## A search among crystals of space group I-4 for a chosen elastic constant C33

Calculations in UPET 0.3.1 with PET-MAD-S 1.6 give the elastic constant C33 of one candidate at a time. The search covers 9 crystals of space group I-4. The target is 91.7 GPa, within 8.0 GPa.

Below is the volume per atom of each candidate, taken from earlier calculations.

| candidate | volume per atom (Å³) |
|---|---|
| YAl2InN4 | 13.3 |
| BaW2PbO8 | 15.9 |
| CdGePbS4 | 28.4 |
| Ag2HgGeS4 | 23.3 |
| LiAlGeO4 | 12.1 |
| Ca2WMoO8 | 13.0 |
| K2HgSiSe4 | 30.1 |
| HfGe5N8 | 11.9 |
| SiGe5N8 | 10.9 |

The choice is guided by earlier results. In crystals of space group I-4, a larger volume per atom mostly comes with a lower elastic constant C33.

1. The first candidate is HfGe5N8. Its elastic constant C33 comes out at 224.1 GPa.
2. Too high. We move to a larger volume per atom and pick Ag2HgGeS4 (23.3 Å³). The result is 62.1 GPa.
3. That is too low. So a crystal with a smaller volume per atom comes next: BaW2PbO8, whose volume per atom is 15.9 Å³. It gives 86.4 GPa.

That is close enough to 91.7 GPa. The search ends after three runs.